We want the strain along [001] under uniaxial stress at which ReW3S8 (Pmm2) has a transverse strain of −0.39 %, to within 0.04 %. The runs below use PBE+D3(BJ) in the unnamed plane-wave code. Keep in mind that the calculations are available at -2.4, -1.2, +1.2 and +2.4 % and at no other settings.

A first calculation at −2.4 % returns 0.42 %. At this point the result is too high. It is known that a crystal that is stretched in one direction usually shrinks across it. Following that, the next run uses −1.2 %, and the value there is 0.20 %. A linear estimate from the last two runs puts the target near +2.0 %. We run at +2.4 %, the closest available setting, and get −0.40 %. That result is close enough to the target, and the search ends.

For reference, every run is collected in the following table in the order it was carried out.

| strain (%) | transverse strain (%) |
|---|---|
| −2.4 | 0.42 |
| −1.2 | 0.20 |
| 2.4 | −0.40 |